Which biaxial strain in the (010) plane gives Sb4Se3S3 (Pmn2_1) a minimum direct gap of 1.94 eV, within 0.01 eV, is the question here, and calculations with PBE0@PBE in GPAW settle it. The crystal structures rest on a relaxation with PBE+D3(BJ), carried out before the present calculations. Runs are available at -2.4, -1.6, -0.8 and 0 % and at no other settings.

A first run at 0 % returns 2.01 eV. With the first run at the edge of the range and its value too high, every remaining candidate lies on one side. The search turns to -1.6 % and obtains 1.94 eV. The value now falls within the tolerance, which ends the search after two runs.